The task is to find which of 10 films that contain silicon has a band gap of 0.82 eV, within 0.06 eV. The band gap is calculated for one candidate at a time with PBE in GPAW.

The following table lists the mean nearest-neighbour distance for each candidate, taken from earlier calculations.

| candidate | crystal structure | film | mean nearest-neighbour distance (Å) |
|---|---|---|---|
| Si3GeC2(100) | Imm2 | 9.7 Å | 1.9635 |
| ZnSiAsP(11-20) | R3m | 3.9 Å | 2.2560 |
| Si5Te2O8(001) | – | 9 Å, Te at the surface | 1.7279 |
| TiTaSi4(110) | F222 | 6.3 Å | 2.4524 |
| SiO2(010) | Pna2_1 | 10.7 Å | 1.6119 |
| ZrSiC2(10-10) | P6_3mc | 5.9 Å | 1.9516 |
| TiTaSiGe(100) | Pmn2_1 | 5.2 Å | 2.5289 |
| HfSiSe(100) | P4/nmm | 8.9 Å | 2.6248 |
| TiPdSi2(100) | Pmn2_1 | 5.9 Å | 2.5086 |
| LaAu2Si2(100) | I4/mmm | 6.6 Å | 2.6386 |

In films that contain silicon, the band gap is mostly smaller when the mean nearest-neighbour distance is larger, as earlier results show. The search uses this trend to pick candidates. The first candidate is Si5Te2O8(001), with a band gap of 1.55 eV. Since the value is above the target, a crystal with a larger mean nearest-neighbour distance is chosen next. This is Si3GeC2(100), at 1.9635 Å, and it gives 0.55 eV. The last two results define a straight line that meets the target at a mean nearest-neighbour distance of about 1.8999 Å. The nearest remaining candidate, ZrSiC2(10-10) at 1.9516 Å, yields 0.82 eV. That is within the tolerance, which ends the search with this crystal.